Finding the biaxial strain in the (0001) plane that gives SiGe3 (P3m1) a chosen Poisson's ratio

This search concerns SiGe3 (P3m1). We want its Poisson's ratio to come to 0.288, within 0.003, by choosing the biaxial strain in the (0001) plane. Each setting is calculated with PBEsol in Quantum ESPRESSO 7.5. The calculations can be done only at -4.5, -3, -1.5 and 0 %.

A first run at 0 % gives 0.223. The first run used the setting at one end of the range, and its result was too low. Only settings on one side of it are left. The next run uses -1.5 %. It gives 0.233.

The direction was right, but the step was too small. The next run is at -3 %. The result is 0.264. Draw a straight line through the last two results. It meets the target near -4.2 %. The closest setting we can use is -4.5 %, which gives 0.289. The result agrees with 0.288 within the tolerance. The search ends after four runs.